## Tuning the band gap of Al4Ga3As5P2 (Cm) through the biaxial strain in the (010) plane

The aim of this part of the work was to locate the biaxial strain in the (010) plane for which the band gap of Al4Ga3As5P2 (Cm) equals 2.088 eV within a tolerance of 0.030 eV. The calculations were carried out with HSE06@PBE in GPAW. Structural relaxation had been carried out separately with PBEsol before the properties were computed. Since runs are possible only at -3, -2, -1 and 0 %, the answer is restricted to these values.

The search started from -2 %, which gives a value of 1.776 eV. This value is too low, and since a single run does not show in which direction to proceed, a second calculation was performed at -1 %, giving 1.970 eV.

From a linear estimate through the previous two runs, the target should lie at about -0.4 %. The closest setting that can be used is 0 %, and it gives 2.071 eV. This is close enough to the target of 2.088 eV to fall within the tolerance, which ended the search.